This brief records a search among 15 crystals of space group P3m1 for a volume per atom of 11.71 Å³ (tolerance 0.70 Å³). Each candidate is calculated in turn with GPAW at the PBEsol level. The mean atomic mass of each candidate is already known and is listed below.

```
candidate   mean atomic mass (u)
V4WCN4                      45.6
Sn2C                        83.1
TiNbN2                      42.2
MgZn3Se2S2                  55.3
MgPbSeS                     85.6
SrInAs                      92.5
CoNiPt2                    126.9
SrMgCuAs2                   65.1
Si11Ge                      31.8
SiSn2C                      69.4
HgPbSe2                    141.4
Au2BrCl                    127.3
AlCuRh                      64.5
Mg3ZnO4                     25.3
AgRhIr2                    148.8
```

For crystals of space group P3m1, previous results indicate that the volume per atom is mostly larger where the mean atomic mass is higher. The choice of candidates is guided accordingly.

MgZn3Se2S2 is calculated first. Its volume per atom is 21.62 Å³.

The value lies above the target. Moving to a lower mean atomic mass, the next choice is Mg3ZnO4 (mean atomic mass: 25.3 u), with the result 11.89 Å³.

Since the value is sufficiently close to the target of 11.71 Å³, this is the crystal that was being looked for. The search required two runs.